Which of 9 crystals of space group P3m1 that contain phosphorus has a transverse speed of sound of 2.719 km/s, within 0.050 km/s? I calculate the transverse speed of sound with LDA in VASP, one candidate at a time.

Earlier calculations give the mean nearest-neighbour distance of each candidate, listed in the table below.

```
candidate   mean nearest-neighbour distance (Å)
Al3In3As5P                                2.472
In2AsP                                    2.558
Ga3SbAsP                                  2.415
Ga2InAs2P                                 2.418
Ga3As2P                                   2.384
Ga2AsP                                    2.370
B3SbAsP                                   2.024
Al2AsP                                    2.386
B6Sb5P                                    2.169
```

I choose the next candidate using a trend from earlier results: in crystals of space group P3m1 that contain phosphorus, a larger mean nearest-neighbour distance mostly comes with a lower transverse speed of sound.

1. I start with Ga3As2P, whose transverse speed of sound comes out as 3.099 km/s.
2. Too high, so the next candidate should have a larger mean nearest-neighbour distance. I pick Al3In3As5P, with 2.472 Å, which gives 2.697 km/s.

With this crystal I have found the one with 2.719 km/s, after two runs in all.